At which share of N replaced by C does the lattice parameter b of TaNb4N5 (Amm2) come to 15.2490 Å, within a tolerance of 0.0200 Å? To answer this, a series of PBE calculations was run in GPAW. Calculations are available only at 0, 40, 60, 80 and 100 %, so the answer can be given only in terms of these settings.

At 40 %, the initial run produces 14.9620 Å. This is too low, and a single run does not show in which direction the setting should move, so a second run is made at 80 %, giving 15.1813 Å. Drawing a straight line through the two most recent runs places the target at roughly 92 %, so the next run is made at the nearest available setting, 100 %, and gives 15.2432 Å. With this value inside the tolerance, the search is complete, having taken three runs in total.